Finding the share of Ge replaced by Zr that gives Si3Ge3N8 (R-3m) a target lattice parameter c

Calculations with LDA in SIESTA are used to find at which share of Ge replaced by Zr the lattice parameter c of Si3Ge3N8 (R-3m) comes to 14.6176 Å, within 0.0400 Å. Calculations can be done at 0, 33.3, 66.7 and 100 % only.

At 33.3 %, the first run gives 14.2162 Å. Too low. A second run at 0 % is needed to see the trend. It gives 13.8132 Å. Drawing a straight line through the last two results gives about 66 %. At 66.7 %, the nearest setting, the result is 14.5168 Å. The last step went the right way but not far enough. The next run is at 100 %. It gives 14.6351 Å. This is within the tolerance, so the search ends.